We look for a crystal with a volume per atom of 13.0 Å³ within 0.5 Å³ among 9 crystals that contain phosphorus. Each candidate gets its own SevenNet-0 calculation in SevenNet.

We start from the known mean atomic mass of all candidates:

| candidate | mean atomic mass (u) |
|---|---|
| Nb6PC5 (P-31m) | 54.0 |
| AlGaSbP (P3m1) | 62.4 |
| Al3BAs2P2 (Pmm2) | 37.9 |
| Mg2Ge2As3P (C2) | 56.2 |
| Li6AsPO8 (P23) | 17.2 |
| AlGa4P5 (Cm) | 46.1 |
| Zn2CdP2 (P-42m) | 61.0 |
| Mg3Cu3P4 (P-43m) | 38.7 |
| Al3PN2 (Imm2) | 23.3 |

We let earlier results guide the choice: for crystals that contain phosphorus, the volume per atom is mostly larger where the mean atomic mass is higher. A first calculation for Mg2Ge2As3P yields 24.7 Å³. That is too high, so we take a crystal with a lower mean atomic mass: Al3PN2, with 23.3 u. It gives 13.2 Å³. That matches the target 13.0 Å³ within the tolerance, and the search stops at this crystal after two runs.